## Among crystals of space group C2/m, a crystal with the right minimum direct gap

Calculations with PBE in VASP 6.6.1, one candidate at a time, are used to find which of 9 crystals of space group C2/m has a minimum direct gap of 3.571 eV, allowing 0.100 eV.

Earlier calculations already provide the formation energy of each candidate, listed in the table below.

| candidate | formation energy (eV/atom) |
|---|---|
| Zr3Hf2O10 | -3.42 |
| Sc4AlN5 | -1.71 |
| ZrPt2SnS8 | -0.60 |
| Sc4GeO8 | -3.02 |
| YSc2In2N5 | -0.95 |
| La4PClO4 | -2.96 |
| NaPSe2 | -0.49 |
| Tl2BiSbTe4 | -0.27 |
| Sc2CoIrO6 | -2.01 |

Earlier results for crystals of space group C2/m offer a useful guide: among them, a higher formation energy mostly goes with a smaller minimum direct gap. That pattern shapes the choice of which candidate to try.

The search starts with ZrPt2SnS8, which gives 0.880 eV. Since the value is below the target, the search moves to a crystal with a lower formation energy, namely Zr3Hf2O10 (-3.42 eV/atom), which gives 3.612 eV. That is within the tolerance, so this crystal is the one the search was looking for, found after two runs.